The band gap of crystals of space group R-3c: a screening for a target value

We seek a crystal with a band gap of 5.0 eV, within 0.2 eV, among 8 crystals of space group R-3c. Each candidate is calculated in turn with LDA, using ABINIT. The crystal structures were relaxed beforehand with PBEsol.

The mean atomic mass of each candidate needs no new calculation. It is given in the table below.

| candidate | mean atomic mass (u) |
|---|---|
| GaF3 | 31.7 |
| InF3 | 43.0 |
| YAlS3 | 42.4 |
| ScF3 | 25.5 |
| AlF3 | 21.0 |
| NbCuO3 | 40.9 |
| In2Se3 | 93.3 |
| YAlSe3 | 70.6 |

Earlier work on crystals of space group R-3c links the mean atomic mass to the band gap inversely. Where the mean atomic mass is higher, the band gap mostly falls. This guides the selection.

First, YAlSe3 is examined. Its band gap is 0.7 eV. The result is below the target. Moving to a lower mean atomic mass leads to GaF3, whose mean atomic mass is 31.7 u. The calculation gives 4.9 eV. With this result the sought crystal is found. The search is complete.